Search for the pressure that brings the volume per atom of Cu2AgAuSn2 (I4mm) to 17.943 Å³, within 0.050 Å³, using PET-OMat-S calculations in UPET 0.3.1. The available settings are 0, 1.5, 3 and 4.5 GPa. No runs are possible between or beyond them.

The first calculation, at 4.5 GPa, comes out at 17.824 Å³.

3 GPa next, because the value is too low and pressure lowers the volume per atom. Result: 18.087 Å³. No setting meets the tolerance. 3 GPa and 4.5 GPa are neighbours and the target of 17.943 Å³ lies between their results, but neither is close enough. Closest is 4.5 GPa, at 17.824 Å³. A straight line between the two reaches the target at about 3.8 GPa.